### Setting the volume per atom of LaFeBi2O6 (R3) through the choice of pressure

At which pressure does the volume per atom of LaFeBi2O6 (R3) reach 15.440 Å³, within 0.100 Å³? PET-OMat-S calculations in UPET answer this. Runs can be done only at 0, 5, 10, 15 and 20 GPa.

Starting point: 10 GPa, giving 13.924 Å³. The value so far is too low. Since pressure lowers the volume per atom, the next setting is 5 GPa, which gives 14.581 Å³. A linear estimate based on the last two runs gives about -1.5 GPa. The closest setting available is 0 GPa, with 15.382 Å³. The result is close enough to 15.440 Å³, and the search ends here.

All runs described above appear below in the order in which they were carried out.

| pressure (GPa) | volume per atom (Å³) |
|---|---|
| 10 | 13.924 |
| 5 | 14.581 |
| 0 | 15.382 |